Target: a band gap of 1.059 eV ± 0.200 eV, sought among 12 crystals of space group F-43m. Each candidate is a separate HSE06 calculation in VASP 6.6.1. Structures were taken as relaxed with PBEsol prior to the calculations reported here.

The candidates and their previously known mean atomic mass are listed here.

| candidate | mean atomic mass (u) |
|---|---|
| BaNaCeAsO6 | 47.14 |
| Al2AsP | 39.96 |
| WSiO4 | 45.99 |
| MgSc4ZnO8 | 28.39 |
| TiZnGaIr | 93.80 |
| MgZnAl4S8 | 32.44 |
| CsRbInAgBr6 | 92.05 |
| LiAlNi4Se8 | 64.32 |
| HfSi5N8 | 30.78 |
| KCaHfNbO6 | 44.66 |
| BaZrTiSnO6 | 49.11 |
| MgAl4CdO8 | 26.62 |

The choice was guided by earlier results for crystals of space group F-43m: where the mean atomic mass is higher, the band gap is mostly smaller.

Starting with MgSc4ZnO8, the calculated band gap is 5.442 eV.

As the result exceeds the target, the next candidate has a higher mean atomic mass. TiZnGaIr (93.80 u) yields 0.725 eV.

On a linear estimate the target corresponds to a mean atomic mass of about 89.17 u. Among those left, CsRbInAgBr6 lies closest with 92.05 u. Its result is 1.163 eV.

The search ends with this crystal, whose result is within the tolerance.